### Elastic constant C13 among crystals that contain silver

Goal: among 11 crystals that contain silver, find one with an elastic constant C13 of 55.69 GPa, within 3.00 GPa. Elastic constant C13 is calculated one candidate at a time with r2SCAN in the unnamed code.

For each candidate, formation energy is already known from earlier calculations:

```json
[
  {"candidate": "Sr2AgSbO6", "structure": "I4/m", "formation energy (eV/atom)": -1.914},
  {"candidate": "Ag2RhIr", "structure": "P3m1", "formation energy (eV/atom)": 0.167},
  {"candidate": "LaAg3B2", "structure": "P6/mmm", "formation energy (eV/atom)": 0.427},
  {"candidate": "Ga3Ag2", "structure": "P-3m1", "formation energy (eV/atom)": 0.120},
  {"candidate": "InAgS2", "structure": "R-3m", "formation energy (eV/atom)": -0.551},
  {"candidate": "Cu2AgRh", "structure": "P3m1", "formation energy (eV/atom)": 0.143},
  {"candidate": "GaAg2BSe4", "structure": "I-4", "formation energy (eV/atom)": -0.335},
  {"candidate": "AgRhIr2", "structure": "P3m1", "formation energy (eV/atom)": 0.154},
  {"candidate": "TiGa2Ag", "structure": "P-6m2", "formation energy (eV/atom)": -0.196},
  {"candidate": "AgRh3", "structure": "P4/mmm", "formation energy (eV/atom)": 0.134},
  {"candidate": "YAg2B2C", "structure": "I4/mmm", "formation energy (eV/atom)": -0.135}
]
```

Among crystals that contain silver, earlier results link a higher formation energy to a higher elastic constant C13 in most cases. The search uses this to pick the next candidate. Starting with Ag2RhIr, the elastic constant C13 comes out as 105.35 GPa. Result too high. Next candidate InAgS2, formation energy −0.551 eV/atom, lower than before. Result 53.54 GPa. The result is close enough to 55.69 GPa, so this crystal is the one. Search finished.